At which thickness of a hydrogen-capped film with (010) faces does the minimum direct gap of SiGe (Ama2) reach 1.908 eV, within 0.070 eV? This is determined by calculations with PBE in VASP. Prior to these calculations, all structures had been relaxed with PBEsol. The available settings are limited to 5.5, 11.1, 16.6 and 22.2 Å.

Starting at 16.6 Å, a value of 0.788 eV is found. This is too low. The direction is not known from one run, so a second run is made at 11.1 Å. It gives 1.090 eV.

Since the last step fell short, the setting is moved on to 5.5 Å, which gives 1.957 eV. The result lies within the tolerance of the target, so the search was ended after three runs.